Among 10 crystals of space group I4_1/amd, a crystal with a maximum zone-centre phonon frequency without LO shift of 368.4 cm⁻¹, to within 30.0 cm⁻¹, was sought. Candidates were calculated one after another with PET-OMAD-S, using UPET 0.3.1. For each candidate, the mean nearest-neighbour distance obtained in earlier calculations is listed in the table that follows.

\begin{tabular}{lr}
\hline
candidate & mean nearest-neighbour distance (Å) \\
\hline
HfNbC2 & 2.251 \\
YVSe4 & 2.357 \\
Sb2Se & 2.844 \\
Al2Mo & 2.607 \\
YAsO4 & 1.817 \\
NbSiN2 & 1.923 \\
ScPO4 & 1.649 \\
AgSn & 3.015 \\
LuVO4 & 1.798 \\
CaHfN2 & 2.208 \\
\hline
\end{tabular}

Earlier work on crystals of space group I4_1/amd had shown a general tendency for a larger mean nearest-neighbour distance to accompany a lower maximum zone-centre phonon frequency without LO shift, and the search followed this tendency.

The first candidate was Sb2Se, whose maximum zone-centre phonon frequency without LO shift came out as 167.3 cm⁻¹. The value lay below the target, so the search moved to a smaller mean nearest-neighbour distance. For Al2Mo, with 2.607 Å, the calculation gave 387.3 cm⁻¹. This crystal matched the target of 368.4 cm⁻¹, and the search ended after two runs.